The mean nearest-neighbour distance of Sn (diamond) depends on the share of Sn replaced by C. We look for the setting that gives 1.673 Å, within 0.070 Å. Each run uses r2SCAN in the unnamed code. Our data set gives results at 0, 12.5, 50, 87.5 and 100 % only.

At 100 % the calculation gives 1.542 Å. With the first run placed at the extreme end of the range and its result too low, the search could only move in one direction. 87.5 % was therefore tried next, giving 1.714 Å. This meets the target of 1.673 Å. The search ends.